Among 11 crystals of four elements, we seek one whose formation energy is -0.8337 eV/atom, to within 0.0500 eV/atom. Each candidate is calculated in turn with r2SCAN, using VASP. The mean atomic mass of each candidate is already known and is listed below.

<table>
<tr><th>candidate</th><th>structure</th><th>mean atomic mass (u)</th></tr>
<tr><td>TiTaAl3Co3</td><td>R-3m</td><td>61</td></tr>
<tr><td>Ga2InBi2As</td><td>Cm</td><td>125</td></tr>
<tr><td>Ti4AlInN2</td><td>P-6m2</td><td>45</td></tr>
<tr><td>Ga5SbAs3P</td><td>Cm</td><td>73</td></tr>
<tr><td>YAlGa2N4</td><td>R3m</td><td>39</td></tr>
<tr><td>TaNb2CN2</td><td>I4mm</td><td>68</td></tr>
<tr><td>ZrHfTi2Si4</td><td>P-1</td><td>60</td></tr>
<tr><td>Sr2ZrTiO6</td><td>Fm-3m</td><td>41</td></tr>
<tr><td>CuAg4AuSn6</td><td>R-3</td><td>117</td></tr>
<tr><td>Cd2Sn2AsP3</td><td>Cm</td><td>79</td></tr>
<tr><td>MgZnCd4S6</td><td>P3m1</td><td>61</td></tr>
</table>

The choice is guided by a tendency seen in earlier results for crystals of four elements: a higher mean atomic mass mostly goes with a higher formation energy.

The first candidate is Sr2ZrTiO6. Its formation energy comes out as -3.5466 eV/atom.

Since the value is too low, the next candidate should have a higher mean atomic mass. We choose CuAg4AuSn6 (117 u), which gives 0.0553 eV/atom.

The result exceeds the target. We therefore turn to Cd2Sn2AsP3, whose mean atomic mass is lower at 79 u, and obtain -0.1438 eV/atom.

This is too high, so a crystal with a lower mean atomic mass is taken next: ZrHfTi2Si4, with a mean atomic mass of 60 u. It gives -0.8307 eV/atom.

This crystal is therefore the one sought, and the search ends here.